**A hunt through crystals that contain magnesium for a given minimum direct gap**

The task: find, among 8 crystals that contain magnesium, a crystal whose minimum direct gap comes within 0.1 eV of 4.9 eV. VASP computes one candidate after the other with PBE.

Earlier calculations already give the mean nearest-neighbour distance of each candidate, listed below.

```
candidate    structure  mean nearest-neighbour distance (Å)
Mg8ZnCdO10        R-3m                                 2.14
Mg3ZnO4         P2_1/m                                 2.12
MgCd3Te4          P3m1                                 2.85
Li2MgPbP2O8        P-3                                 1.74
MgSnTeSe          Ima2                                 2.79
Mg2PbSeS2         P3m1                                 2.57
Mg6ZnO7           R-3m                                 2.13
MgTiO3            P4mm                                 1.89
```

For crystals that contain magnesium, earlier results link the two properties in opposite directions: where the mean nearest-neighbour distance is larger, the minimum direct gap is mostly smaller. That pattern steers the search.

First up is Mg3ZnO4, yielding 3.2 eV. To raise the value, we try Li2MgPbP2O8, with a mean nearest-neighbour distance of 1.74 Å, which is smaller. It returns 4.9 eV. With that, the search finds its crystal and ends.